At which strain along [010] under uniaxial stress does the volume per atom of Pt6Si5 (P2_1/m) reach 15.27 Å³, within 0.01 Å³? We answer this with r2SCAN calculations in VASP 6.6.1. The calculations cover only the settings -3, -2, -1 and 0 %.

A first calculation at 0 % returns 15.32 Å³. So far the value is too high. Given that stretching a crystal usually gives it more volume, the search turns to −2 %, where the calculation yields 15.22 Å³. Drawing a straight line through the last two results, we expect the target at about −1.0 %. The nearest setting we can use is −1 %, which yields 15.27 Å³. With this value inside the tolerance, the search stops. It takes three runs in all.